## Crystals that contain indium: locating a target mean nearest-neighbour distance

Calculations with optB86b-vdW in VASP 6.6.1, done one candidate at a time, are used to find which of 13 crystals that contain indium has a mean nearest-neighbour distance of 2.59 Å within 0.02 Å.

The table lists the candidates with their known mean atomic masses.

```
candidate,mean atomic mass (u)
InS (R3m),73.4
InCu2 (P6_3/mmc),80.6
AlGaIn2Sb4 (I-42m),101.7
In4PN3 (P-43m),66.5
In4TeSeS2 (P3m1),91.2
Al3In3SbAs3P2 (P31m),69.5
AlGaIn2As3P (R3m),72.8
InAg2 (P6_3/mmc),110.2
InS (I4/mcm),73.4
AlIn3N4 (R-3m),53.4
AlGaInBiSb4 (I-4),113.4
InAu2 (P6_3/mmc),169.6
InBiTeSe2 (R3m),121.9
```

Among crystals that contain indium, a higher mean atomic mass has mostly gone with a larger mean nearest-neighbour distance in earlier results, and the search uses this to choose.

A first calculation, for InBiTeSe2, yields 2.90 Å. Since the result exceeds the target, InS (R3m) follows, its mean atomic mass being lower at 73.4 u. The result is 2.54 Å. A straight line through the last two results puts the target at a mean atomic mass of about 80.1 u. Of the remaining candidates, InCu2 comes nearest (80.6 u) and gives 2.60 Å. The search ends here, since this crystal meets the target of 2.59 Å.